One candidate at a time, PET-MAD-S 1.6 calculations in UPET are used to find which of 8 crystals of space group R-3m that contain oxygen reaches a Young's modulus of 59 GPa, to within 5 GPa.

The volume per atom of each candidate, taken from earlier calculations, is listed below.

```
candidate	volume per atom (Å³)
PtSnO2	14.428
GaAgO2	11.977
InCuO2	13.653
Ra2SrP2O8	15.206
GaCuO2	10.905
Sr3V2O8	14.040
Ba2AuClO2	26.190
NaLiCo2O4	8.630
```

Among crystals of space group R-3m that contain oxygen, earlier results indicate that a larger volume per atom mostly goes with a lower Young's modulus. The choice of candidates was guided by this.

For Ba2AuClO2, taken first, the Young's modulus is found to be 36 GPa.

Since the result is too low, PtSnO2 follows, its volume per atom being smaller at 14.428 Å³. It gives 75 GPa.

This is too high, so a crystal with a larger volume per atom is taken next: Ra2SrP2O8, with 15.206 Å³. It gives 62 GPa.

With this result the search ends, since this crystal is the one being looked for.